Target: a lattice parameter a of 5.4337 Å for Zn3CdO4 (Pm), within 0.0070 Å. I vary the share of Zn replaced by Mg and calculate with MACE-MPA-0, using MACE. My choice is limited to 0, 33.3, 66.7 and 100 %.

At 33.3 % the result is 5.4570 Å. The result is too high. With only one point I do not know which way to move, so I run 100 %: 5.4021 Å. A linear estimate gives about 62 %. I take 66.7 %, the nearest setting, and get 5.4207 Å. The results for 33.3 % and 66.7 % lie on either side of 5.4337 Å, and these two settings are neighbours. Both are outside the tolerance, so the search stops here. 66.7 % comes closest, with 5.4207 Å. A linear estimate gives 55 % for the target.